An electron affinity of 2.282 eV, within 0.100 eV, is wanted from one of 10 films that contain oxygen. Calculations with LDA in CP2K 2026.2 test the candidates one after another. Before these calculations, each structure was relaxed with PBE.

We already know the band gaps from earlier calculations. They are:

| candidate | crystal structure | film | band gap (eV) |
|---|---|---|---|
| Al2O3(0001) | R-3c | 6.6 Å | 4.9 |
| Na4ZrCO6(100) | C2 | 4.7 Å | 2.4 |
| LaInCu2O4(010) | C2/m | 9.1 Å | 1.1 |
| LaOF(110) | half-Heusler | 6.1 Å | 3.5 |
| MgTi2O5(001) | Cmcm | 5.1 Å | 2.6 |
| TiSnPb2O6(010) | Amm2 | 12.0 Å | 1.9 |
| PbSeO3(001) | P2_1/m | 6.4 Å | 3.6 |
| LaAlO3(100) | I4/mcm | 8.1 Å | 3.6 |
| MgCd3O4(010) | Cm | 5.3 Å | 1.1 |
| Ag2O(111) | Pn-3m | 5.6 Å | 0.7 |

A guide for films that contain oxygen: when the band gap is larger, the electron affinity is mostly smaller. Earlier results show this.

1. The first calculation, for MgCd3O4(010), gives an electron affinity of 4.950 eV.
2. The value is too high. Next comes PbSeO3(001), whose band gap is larger, at 3.6 eV. It gives 2.585 eV.
3. Since the value is too high, the next candidate has a larger band gap. That is Al2O3(0001), with 4.9 eV. Its result is 2.344 eV.

So this crystal is the one. The search took three runs.